# Finding the share of Ge replaced by Al at which RuGe (CsCl type) reached a chosen mean nearest-neighbour distance

The question was at which share of Ge replaced by Al RuGe (CsCl type) would have a mean nearest-neighbour distance of 2.6315 Å, to within 0.0010 Å. Calculations with PBE in VASP were used to answer it. Because runs were possible at 0, 25, 50, 75 and 100 % only, the search was restricted to this set of settings.

The search began at 100 %, with a result of 2.6014 Å. With the first result too low at the outermost setting, only one direction was left to search. I then ran 50 %, and it gave 2.6057 Å. Since the last step moved toward the target without reaching it, the next run was made further on, at 25 %, and gave 2.6167 Å. Moving in the same direction, the next run was made at 0 %, further on than before. It gave 2.6308 Å. Since this lay within the tolerance, no further runs were needed, and four runs had been made in total.

Every calculation mentioned so far is shown in the table below, listed in the order in which it was run.

```
share replaced (%)	mean nearest-neighbour distance (Å)
100	2.6014
50	2.6057
25	2.6167
0	2.6308
```